## Picking from films with (100) faces that contain silicon the crystal closest to a target work function

Target: a work function of 3.94 eV, give or take 0.03 eV. Candidates: 10 films with (100) faces that contain silicon. Method: PBE in Quantum ESPRESSO 7.5, one crystal per run.

Here is the mean nearest-neighbour distance of each candidate, known from earlier calculations:

| candidate | crystal structure | film | mean nearest-neighbour distance (Å) |
|---|---|---|---|
| ZrVSi(100) | P4/nmm | 5.5 Å | 2.576 |
| CoAuSi2(100) | Pmn2_1 | 5.3 Å | 2.279 |
| Zr2Si3Ge(100) | C2 | 9.0 Å | 2.615 |
| Ti2PdPtSi2(100) | Pmn2_1 | 5.7 Å | 2.471 |
| ZrPtSi2(100) | Pmn2_1 | 8.2 Å | 2.545 |
| AlNi4Si3(100) | – | 10 Å, Al at the surface | 2.300 |
| NbPd2MoSi2(100) | Pmn2_1 | 5.6 Å | 2.450 |
| TaWSi4(100) | Cmmm | 4.6 Å | 2.577 |
| Si5Ge3C2(100) | I-4m2 | 7.1 Å | 2.095 |
| NbReSi4(100) | C2/m | 7.9 Å | 2.537 |

Earlier results for films with (100) faces that contain silicon show that those with a larger mean nearest-neighbour distance mostly have a smaller work function. That guides the choice here.

First candidate: NbReSi4(100). Its work function comes out at 4.84 eV. Above target. Next is Zr2Si3Ge(100), with a larger mean nearest-neighbour distance of 2.615 Å. Result: 3.93 eV. This is the crystal that was sought, with a value matching 3.94 eV.